# WMoTe4 (P2_1/m): biaxial strain in the (001) plane required for a given in-plane stress

The question was at which biaxial strain in the (001) plane the in-plane stress of WMoTe4 (P2_1/m) would be -3.67 GPa, with a tolerance of 0.30 GPa. It was answered by runs with rVV10 in the unnamed code. Only the settings -2.4, -1.2, +1.2 and +2.4 % were open to calculation.

A first calculation at +2.4 % yielded 2.90 GPa. The value so far was too high. Since more stretching needs more tensile stress, the next run used +1.2 %, which gave 1.43 GPa. A linear estimate from the last two runs gave about -3.0 %, and the calculation was therefore made at -2.4 %, the nearest setting, yielding -3.70 GPa. The result lay within the tolerance around the target of -3.67 GPa, so no further run was made.